Tuning the density of NbW (Amm2) by share of Nb replaced by Ta

At which share of Nb replaced by Ta does the density of NbW (Amm2) come to 14.957 g/cm³, within 0.200 g/cm³? We answer this with LDA calculations in SIESTA. Runs are available at 0, 16.7, 66.7, 83.3 and 100 % and at no other setting.

At 100 %, the first calculation yields 18.700 g/cm³. The opening run at the edge of the range returns a value above the target. That leaves settings on one side only, and 83.3 % comes next, with a result of 17.950 g/cm³.

From the last two runs, a linear estimate puts the target at about 17 %. The run at 16.7 %, the nearest available setting, returns 14.925 g/cm³. This is within the tolerance, so the search ends.